Question: which of 12 crystals of space group R3m that contain bromine has a lattice parameter a of 4.4721 Å, within 0.0400 Å? Method: rev-vdW-DF2 in VASP, one candidate per run. The mean atomic mass of each candidate is already known and listed below.

```
candidate	mean atomic mass (u)
YbGePBr	89
Ga2AsBr	74
PdBrCl	74
ZnNiPBr	59
NaAlBrN	36
Ga2BiBr	107
SrSnI2Br2	103
NiIBr	88
ZnFePBr	58
SnPbI2Br2	123
AlCuPBr	50
NiBrF	53
```

Among crystals of space group R3m that contain bromine, those with a higher mean atomic mass mostly have a larger lattice parameter a. The search uses this as a guide. First candidate: PdBrCl, with a lattice parameter a of 3.7224 Å. The value falls short. Moving to a higher mean atomic mass, the next candidate is SnPbI2Br2 (123 u). It gives 4.4510 Å. SnPbI2Br2 meets the target with 4.4510 Å.